Which of the crystals of three elements reaches the wanted minimum direct gap?

This page follows a search among 14 crystals of three elements for a minimum direct gap of 5.2 eV, within 0.2 eV. Each candidate gets its own BLYP calculation in Quantum ESPRESSO 7.5. We relax the crystal structures with PBEsol before these calculations. Below, each candidate comes with its known mean atomic mass.

| candidate | structure | mean atomic mass (u) |
|---|---|---|
| Mn2SeS | R-3m | 55.23 |
| CdTiO3 | R-3 | 41.65 |
| ZnWO4 | F-43m | 52.20 |
| NbPO5 | P4/nmm | 29.12 |
| NbAsO5 | P4/nmm | 35.40 |
| AgBO2 | P2_1/c | 37.67 |
| In2CdS4 | spinel | 67.18 |
| HfSnO4 | R-3m | 60.20 |
| Rb2PtSe2 | Immm | 104.79 |
| MgIn2S4 | spinel | 54.60 |
| MgCd3Te4 | P-43m | 108.99 |
| BAsO4 | I-4 | 24.95 |
| ZnCdTe2 | I-42d | 108.25 |
| AlIn3O6 | R3 | 46.74 |

We choose candidates using a trend from earlier results for crystals of three elements: where the mean atomic mass is higher, the minimum direct gap is mostly smaller.

1. We start with AlIn3O6, which gives 2.0 eV.
2. The result is too low. Next comes BAsO4, whose mean atomic mass is lower at 24.95 u, and it yields 5.0 eV.

So this crystal is the one we look for, found after two runs.